Which of 9 crystals that contain fluorine has a volume per atom of 12.79 Å³, within 0.50 Å³? To answer this, the volume per atom is calculated for one candidate at a time with PBE in VASP.

Known values of the mean atomic mass for all candidates appear in the table below.

| candidate | structure | mean atomic mass (u) |
|---|---|---|
| Hf3Ta2F | P-3m1 | 152.7 |
| Y3TaF2 | P-62m | 80.9 |
| NiCuF4 | F-43m | 33.0 |
| BF | Cmcm | 14.9 |
| Mn2F | P4/mmm | 43.0 |
| Li2ClF | R-3m | 17.1 |
| KAgF2 | R-3m | 46.2 |
| Si4F | P6mm | 26.3 |
| HfF | zinc blende | 98.7 |

Previous results show a trend within crystals that contain fluorine: a higher mean atomic mass mostly goes with a larger volume per atom. The search uses this to choose.

For the first candidate, Si4F, the volume per atom comes out as 22.96 Å³. Because the last result is too high, BF is chosen next for its lower mean atomic mass, 14.9 u. It yields 9.77 Å³. Joining the last two results by a straight line gives a mean atomic mass of roughly 17.5 u for the target. With a mean atomic mass of 17.1 u, Li2ClF is the closest of those left, and its result is 12.18 Å³. The search ended without a match. Based on the results gathered and the rule that guided the search, the wanted crystal was expected to have a mean atomic mass between 17.1 u and 26.3 u, yet none of the untried candidates fell within that range. The closest result was that of Li2ClF, at 12.18 Å³.